This section shows how to search a set of 17 crystals that contain boron for a minimum optical phonon frequency of 215.9 cm⁻¹, within 10.0 cm⁻¹. The minimum optical phonon frequency of each candidate is calculated in turn with PBEsol in VASP.

Before we begin, it is helpful to see the bulk modulus of each candidate. The values in the table come from earlier calculations.

| candidate | structure | bulk modulus (GPa) |
|---|---|---|
| BPSe4 | I-4 | 29.96 |
| MgNi3B | Pm-3m | 165.98 |
| InBAsP | R3m | 82.03 |
| GaInB2N4 | I-4 | 246.44 |
| GaBAs2 | R-3m | 85.67 |
| BPC2 | P222_1 | 262.98 |
| InB2AsP2 | I-4m2 | 112.65 |
| Mg3PbB | Pm-3m | 54.34 |
| YAg2B2C | I4/mmm | 149.12 |
| LuNi2B2C | I4/mmm | 206.53 |
| Ta3B2 | P4/mbm | 278.41 |
| VB2 | P6/mmm | 299.24 |
| WB2 | P6/mmm | 341.46 |
| B3AsN2 | I-4m2 | 256.09 |
| B2S3 | P3_121 | 29.58 |
| B3AsP2 | Pmm2 | 159.59 |
| GaB3SbAs3 | Pmm2 | 107.59 |

Earlier results for crystals that contain boron show that those with a higher bulk modulus mostly have a higher minimum optical phonon frequency. We use this trend to guide our choice.

1. For the first run we choose B2S3, and obtain 60.2 cm⁻¹.
2. The result falls short of the target. Following the rule of thumb, we move to a higher bulk modulus and calculate B3AsP2, whose bulk modulus is 159.59 GPa. The result is 145.4 cm⁻¹.
3. A straight line through the last two results places the target at a bulk modulus of about 267.17 GPa. Of the remaining candidates, BPC2 comes nearest, with 262.98 GPa, and it gives 373.7 cm⁻¹.
4. From a straight line through the last two results we estimate a bulk modulus of about 191.52 GPa. The best match among the remaining crystals is LuNi2B2C (206.53 GPa), for which we find 110.8 cm⁻¹.
5. If we draw a straight line through the last two results, we expect the target near a bulk modulus of 229.10 GPa. The closest remaining crystal is GaInB2N4 (246.44 GPa), which yields 207.2 cm⁻¹.

The result for GaInB2N4, 207.2 cm⁻¹, is close enough to the target of 215.9 cm⁻¹. In total, five runs were needed.